# Identification of a crystal of prescribed density among crystals of four elements

Among 12 crystals of four elements, a crystal with a density of 6.14 g/cm³ (tolerance 0.30 g/cm³) is sought. Candidates are calculated one after the other with PBE using VASP. The candidates are listed below together with their known mean atomic mass.

| candidate | structure | mean atomic mass (u) |
|---|---|---|
| ScAlIn2N4 | P-42m | 44.70 |
| SiGeN2O | Cm | 28.95 |
| CoPd3Te2Se2 | P3m1 | 98.92 |
| Ti3NiPt2Ge3 | I-4m2 | 90.04 |
| Sr2NbAuO6 | Fm-3m | 56.11 |
| BaSc2HfO6 | R32 | 50.17 |
| KAgH2O2 | Amm2 | 30.16 |
| TiTa4NbC6 | Cm | 78.05 |
| Al2Ga2InSb5 | Cm | 91.70 |
| Ti2PdIrSi4 | Pm | 63.34 |
| La2HgSnO6 | R-3 | 69.31 |
| InCo3AgBi | P-6m2 | 101.41 |

The choice is guided by earlier results for crystals of four elements, in which the density is mostly higher where the mean atomic mass is higher.

For Ti2PdIrSi4, the first candidate, a density of 7.14 g/cm³ is calculated. Too high a value calls for a lower mean atomic mass, and BaSc2HfO6, with 50.17 u, is calculated next, yielding 6.14 g/cm³. This crystal is accordingly taken as the one that was looked for, and no further crystals are examined.